Finding a crystal with a given density among crystals with the rock-salt structure

The task is to find, among 12 crystals with the rock-salt structure, one whose density equals 5.898 g/cm³ within 0.200 g/cm³. Calculations with HSE06 in VASP 6.6.1 are done one candidate at a time. The mean atomic mass requires no new calculation. The table shows it for every candidate.

```
candidate,mean atomic mass (u)
CdTe,120.0
PbS,119.6
MgO,20.2
ZrS,61.6
YTe,108.3
PbSe,143.1
PbO,111.6
YSb,105.3
PbTe,167.4
YS,60.5
CaSe,59.5
CaO,28.0
```

Earlier results suggest a rule that holds for crystals with the rock-salt structure. Where the mean atomic mass is higher, the density is mostly higher as well. We follow this rule in choosing candidates.

The first candidate is YTe. Its density comes out as 6.242 g/cm³. The result lies above the target. We therefore turn to a crystal with a lower mean atomic mass: YSb, at 105.3 u. Its value is 5.907 g/cm³. The result matches the target of 5.898 g/cm³. This crystal is the one sought.